Among 10 crystals that contain sodium, one with a minimum direct gap of 1.74 eV, within 0.10 eV, is sought. Calculations use PBE+U in VASP 6.6.1, for one candidate at a time. The mean atomic mass of each candidate is already known. The table lists it.

```
candidate,mean atomic mass (u)
NaScO2 (R-3m),25
NaMn2InS4 (I-42m),47
NaLaHf2O6 (P4/mmm),61
NaMn2InTe4 (I-42m),95
NaLaZr2O6 (P4/mmm),44
NaLaO2 (R-3m),48
NaLaTi2O6 (P4/mmm),35
NaYO2 (R-3m),36
NaMn2InSe4 (I-42m),70
NaLuO2 (R-3m),57
```

Earlier work on crystals that contain sodium shows a trend. A higher mean atomic mass mostly comes with a smaller minimum direct gap. The next candidate is chosen with this in mind. NaMn2InS4 is calculated first. It gives 2.29 eV. This is too high. So a crystal with a higher mean atomic mass is next: NaLuO2, with a mean atomic mass of 57 u. It gives 3.57 eV. For NaLuO2, the value moved away from the target, contrary to the rule of thumb. The mean atomic mass alone does not decide the result. We continue. Since the result is too high, NaMn2InSe4 comes next. Its mean atomic mass of 70 u is higher. The calculation gives 1.75 eV. This meets the target of 1.74 eV, so the search ends here.